**Crystals of space group P1 and the search for a wanted transverse speed of sound**

We look among 14 crystals of space group P1 for one whose transverse speed of sound equals 3.3 km/s to within 0.1 km/s. Each candidate in turn receives a PBE calculation in the unnamed plane-wave code.

For each candidate, the mean nearest-neighbour distance is already known from previous calculations. The table collects these values.

<table>
<tr><th>candidate</th><th>mean nearest-neighbour distance (Å)</th></tr>
<tr><td>Ga2TeS2</td><td>2.3705</td></tr>
<tr><td>SiGeSnO6</td><td>1.7145</td></tr>
<tr><td>Si3GeN4O2</td><td>1.6929</td></tr>
<tr><td>Zn4SiGe3N8</td><td>1.8731</td></tr>
<tr><td>Ga7Sb3As2P2</td><td>2.4761</td></tr>
<tr><td>NbVZnCdO7</td><td>1.8308</td></tr>
<tr><td>Al2In4SbAs3P2</td><td>2.5149</td></tr>
<tr><td>Si14Ge4SnC</td><td>2.2687</td></tr>
<tr><td>Ga4Te5S</td><td>2.5353</td></tr>
<tr><td>Zn4Si3GeN8</td><td>1.8258</td></tr>
<tr><td>Al2In4As5P</td><td>2.5088</td></tr>
<tr><td>Si9Ge3N16</td><td>1.7520</td></tr>
<tr><td>CaAlGa3O7</td><td>1.8550</td></tr>
<tr><td>ZrHf3O8</td><td>2.0885</td></tr>
</table>

The choice of the next candidate follows a trend seen in earlier results for crystals of space group P1: a larger mean nearest-neighbour distance mostly comes with a lower transverse speed of sound.

We begin with Zn4Si3GeN8, which gives 4.2 km/s. Too high a value calls for a larger mean nearest-neighbour distance. With 2.0885 Å, ZrHf3O8 fits, and its calculation yields 3.3 km/s. The result meets the target of 3.3 km/s, so this crystal is the one sought.